**Control of the mean nearest-neighbour distance of BaZrAl2O6 (R32) by the pressure**

Using MACE-MPA-0 in MACE 0.3.16, we determine the pressure at which BaZrAl2O6 (R32) attains a mean nearest-neighbour distance of 2.0122 Å, to within 0.0010 Å. We compute this quantity only at 0, 2, 4 and 6 GPa.

The search begins at 0 GPa, which yields 2.0193 Å. The value so far is too high. Since pressure usually brings the atoms closer together, the next run uses 4 GPa, which gives 2.0057 Å. A straight line through the last two runs reaches the target at about 2.1 GPa. The nearest available setting, 2 GPa, gives 2.0123 Å. The result meets the tolerance, and no further runs are needed.